Matching a target volume per atom within crystals of space group P3m1

Among 15 crystals of space group P3m1, we look for one with a volume per atom of 22.967 Å³ within 0.900 Å³, calculating candidates one at a time with PBE in SIESTA.

Each candidate's mean atomic mass, already known, is listed in the table.

```
candidate    mean atomic mass (u)
Mg2Hg2SeS3                   78.1
TaWMoAs3                    114.3
AlIn2Sb3                    103.7
ScAl3N4                      22.7
In3AsP2                      80.2
GaAuS2                       82.7
MgHgTe2                     120.0
MgSnN2                       42.8
Al3P2N                       26.2
Ga4In4As5P3                  75.4
CoCuSnBi                    112.5
CoPd3Te2SeS                  93.1
NbMoN                        67.6
Al4CoCu3                     44.7
Zn4TeSeS2                    66.5
```

For crystals of space group P3m1, earlier results indicate that the volume per atom is mostly larger where the mean atomic mass is higher. This guides the choice.

The first candidate, MgSnN2, gives 14.860 Å³.

Too low. The next candidate has a higher mean atomic mass: Ga4In4As5P3, at 75.4 u, gives 25.999 Å³.

A straight line through the last two points gives a mean atomic mass of about 66.5 u. We take Zn4TeSeS2, whose mean atomic mass of 66.5 u is nearest among those left, and obtain 23.140 Å³.

This is the crystal sought, and the search ends.